The aim is the share of Ga replaced by In that brings the band gap of AlGa4AsP4 (Cm) to 0.77 eV within 0.02 eV. The calculations use PBEsol in VASP. Calculations are available only at 0, 25, 50, 75 and 100 %.

We begin at 50 %, which gives 1.04 eV.

This is above the target, and a single run does not show which way to move, so a second run is made at 25 %. It gives 1.37 eV.

Drawing a straight line through the last two results gives about 70 % for the target. At 75 %, the nearest setting available, the result is 0.84 eV.

The change went the right way but fell short. Continuing to 100 % gives 0.73 eV.

The search ends unsuccessfully: 75 % and 100 % are neighbours whose results enclose 0.77 eV, yet both miss the tolerance. Interpolating linearly gives about 91 %. Of the two, 100 % is closer, at 0.73 eV.

The runs described above are listed below in the order in which they were made.

```
share replaced (%),band gap (eV)
50,1.04
25,1.37
75,0.84
100,0.73
```